**Which pressure puts the minimum direct gap of Mg2SeS (P3m1) where I want it**

Target for Mg2SeS (P3m1): a minimum direct gap of 3.915 eV, within 0.020 eV. I change the pressure and calculate each setting with r2SCAN+D3(BJ) in GPAW. Runs are possible at 0, 1, 2 and 4 GPa and at no other setting.

Run 1 at 0 GPa: 3.607 eV. My starting point was already at the end of the range, and the result there was too low. That leaves only one direction to go, so the next run was 1 GPa, which gave 3.690 eV. The linear estimate from the last two runs is about 3.7 GPa. I used 4 GPa, the closest setting, and got 3.916 eV. This is within tolerance, so the search ends after three runs.

For the record, these are all the runs in the order they were made.

| pressure (GPa) | minimum direct gap (eV) |
|---|---|
| 0 | 3.607 |
| 1 | 3.690 |
| 4 | 3.916 |